At which strain along [0001] under uniaxial stress does the density of W5MoN6 (P-6m2) reach 14.82 g/cm³, within 0.01 g/cm³? This is answered with PBE calculations in VASP. The available settings are limited to -2.25, -1.5, -0.75 and 0 %.

Starting at 0 %, the calculation gives 14.69 g/cm³. The last result was too low. Given that stretching a crystal usually lowers its density, -1.5 % is chosen next. It yields 14.77 g/cm³. By a linear estimate the target lies at about -2.44 %. The next run is at the nearest available setting, -2.25 %: 14.81 g/cm³. This meets the target of 14.82 g/cm³ within tolerance, so no further runs are needed.